The question here is which biaxial strain in the (010) plane gives ZrTiSi4 (F222) an in-plane stress of -5.277 GPa, within 0.700 GPa. We calculate the in-plane stress with optB86b-vdW, using VASP. Our runs are limited to the settings -1.6, -0.8, +0.8 and +1.6 %.

The search starts at -1.6 %, where the result is -6.966 GPa. So far the result is too low. We know that more stretching needs more tensile stress. This points to +0.8 %, which yields 2.960 GPa. The runs at -1.6 % and +0.8 % fall on opposite sides of the target. We try -0.8 % in between and get -3.398 GPa. The target of -5.277 GPa lies between the results for -1.6 % and -0.8 %, two neighbouring settings, but neither result falls within the tolerance. The closest is -1.6 %, with -6.966 GPa. A straight line between the two results reaches the target at about -1.22 %.